## What pressure gives Co2Ge (P6_3/mmc) the density we are after

The aim was a density of 9.55 g/cm³ for Co2Ge (P6_3/mmc), within 0.04 g/cm³, by adjusting the pressure. All runs were rev-vdW-DF2 calculations in CP2K. I should mention that I'm limited to 0, 5, 10 and 20 GPa, and runs at any other setting aren't possible.

At 0 GPa, the starting point, the result was 9.13 g/cm³. Because pressure raises the density, a value that is too low tells you which side of the range to search. I therefore went to 5 GPa and got 9.35 g/cm³. A linear estimate from the last two points puts the target at roughly 9.5 GPa, so the next run was at 10 GPa, the closest available setting, giving 9.54 g/cm³. That falls within the tolerance, so no further runs were needed.